At which thickness of a film with (10-10) faces does the ionisation energy of InSb (wurtzite) come to 4.737 eV, within 0.020 eV? This was determined from LDA calculations in PySCF 2.15.1. Only the settings 3.9, 7.9, 11.8 and 15.7 Å are accessible in the present set of runs.

We started at 11.8 Å, which gives 4.674 eV. To establish a direction after this too-low value, we calculated at 15.7 Å, obtaining 4.641 eV. That step moved away from the target. Reversing direction to 7.9 Å yields 4.728 eV. The result agrees with the target of 4.737 eV within the tolerance, so the search stopped here.